Among 11 crystals that contain aluminium, the one sought has a minimum direct gap of 0.576 eV, allowing 0.100 eV. Its minimum direct gap is obtained candidate by candidate with vdW-DF-C09 in SIESTA 5.4.2. Structural relaxation preceded these calculations and was done with PBEsol.

Below, the candidates appear with their mean atomic mass, which is known in advance.

```
candidate	mean atomic mass (u)
GaAlN2 (I-42d)	31.18
AlBN2 (P-4m2)	16.45
Al2BAs3 (P3m1)	48.26
ScAlInN3 (Cm)	38.13
YAl7N8 (P4/mmm)	24.36
Al2BP3 (P3m1)	26.28
ScAlN2 (P3m1)	24.99
Sc4AlN5 (I4/m)	27.68
Al2BN3 (P3m1)	17.80
AlCoBi2O6 (R3)	59.99
Al5GaN6 (P31m)	24.06
```

In earlier results for crystals that contain aluminium, crystals whose mean atomic mass is higher mostly had a smaller minimum direct gap. The search follows this rule within the family.

Starting with Sc4AlN5 gives 1.092 eV.

With the result too high, GaAlN2 is chosen for its higher mean atomic mass of 31.18 u. It returns 2.988 eV.

With GaAlN2, the result moves the wrong way, which shows that mean atomic mass alone does not decide the outcome. Since the result exceeds the target, Al2BAs3 follows, its mean atomic mass being higher at 48.26 u. The result is 0.523 eV.

With this result, the crystal sought has been found, and the search stops after three runs.